To see where the mean nearest-neighbour distance of CuI (zinc blende) comes to 2.572 Å within 0.001 Å, I varied the biaxial strain in the (111) plane and calculated each case with PET-OMAD-S in UPET. The settings available to me are -2.25, -1.5, -0.75 and 0 %, and nothing in between.

Starting at 0 %, I got a value of 2.579 Å.
The value so far was too high. Since stretching a crystal usually moves its atoms apart, I knew which side to go to, and the next run at −0.75 % gave 2.572 Å.
This meets the target of 2.572 Å within the tolerance, and I ended the search after two runs.